**The band gap of GaS (R-3m) as a function of number of layers**

Problem: determine the number of layers that gives GaS (R-3m) a band gap of 2.4 eV ± 0.1 eV. Method: PBE+D3(BJ), as run in Quantum ESPRESSO 7.5. The setting can take only the values 1, 2, 3 and 4 layers, and each run uses one of these.

A first calculation at 3 layers gives 1.8 eV. The value is too low. To learn which way it moves, a second run is made at 4 layers, and the result is 1.7 eV. That step increased the distance to the target. A run on the opposite side, at 2 layers, gives 2.0 eV. The value moved toward the target without reaching it, so we continue to 1 layer. The result is 2.4 eV. The result lies within the tolerance of the target value, and the search stops after four runs.

The table that follows summarizes every run above, ordered as performed.

| layers | band gap (eV) |
|---|---|
| 3 | 1.8 |
| 4 | 1.7 |
| 2 | 2.0 |
| 1 | 2.4 |